Which biaxial strain in the (0001) plane gives SnS2 (R-3m) a mean nearest-neighbour distance of 2.5696 Å, within 0.0020 Å? Runs with r2SCAN+D3(BJ) in the unnamed code settle it. Runs are possible only at the following settings: -1.6, -0.8, 0, +0.8 and +1.6 %.

Starting at +0.8 % gives 2.5772 Å. So far the result is too high. Because stretching a crystal usually moves its atoms apart, the search moves to 0 %, which gives 2.5690 Å. This is within the tolerance of the target, so the search ends. Between the runs, the target of 2.5696 Å lies at about +0.059 %.